This entry records a search among 13 crystals of space group C2 for one with an effective electron mass of 0.428 mₑ, to within 0.030 mₑ. Candidates are calculated one after another using PBEsol in VASP.

The band gap of each candidate is known from earlier calculations and is listed below.

```
candidate	band gap (eV)
Mg2Cd3HgTe6	0.86
MgZn3C4N8	3.52
MgZn5O6	1.00
LaYAg2W4O16	2.77
Cu2B2SeS3	1.47
MgAl2Se2S2	2.83
HfSi2GeO8	4.54
CsCuH2O2	2.34
LaLuSi2O7	4.65
HfSi4GeO12	4.74
Si5SnC6	1.30
Zn2GaIn3Te8	0.86
Al2CdTe2Se2	1.52
```

Earlier results for crystals of space group C2 show that those with a larger band gap mostly have a larger effective electron mass. This trend guides the choice of candidates here. The first calculation, for HfSi4GeO12, yielded 0.597 mₑ. As the value is too high, the search moved to a smaller band gap, choosing HfSi2GeO8 (4.54 eV). The calculation gave 0.620 mₑ. The result for HfSi2GeO8 moved away from the target, contrary to the rule of thumb. The band gap is evidently not the sole factor. The search continues. As the value is too high, the search moved to a smaller band gap, choosing MgZn3C4N8 (3.52 eV). The calculation gave 0.801 mₑ. For MgZn3C4N8, the result moved in the wrong direction. This shows that the band gap is not all that matters. The search continues with the remaining candidates. As the value is too high, the search moved to a smaller band gap, choosing Cu2B2SeS3 (1.47 eV). The calculation gave 0.435 mₑ. This identifies the crystal in question, and no further candidates were examined.